Calculations with PET-OMAD-S in UPET 0.3.1 are used to find the strain along [100] under uniaxial stress at which the uniaxial stress of Nb2AsP (Cm) comes to −1.728 GPa, to within 0.300 GPa. Calculations are available only at -2, -1, +1 and +2 %.

The first run, at +1 %, gives 1.513 GPa. So far the result is too high. It is known that more stretching needs more tensile stress. The search therefore moves to −2 %, and the result there is −3.437 GPa. A straight line through the last two runs reaches the target at about −1.0 %. The nearest available setting lies at −1 %, where the result is −1.699 GPa. With this result inside the tolerance, the search is complete after three runs.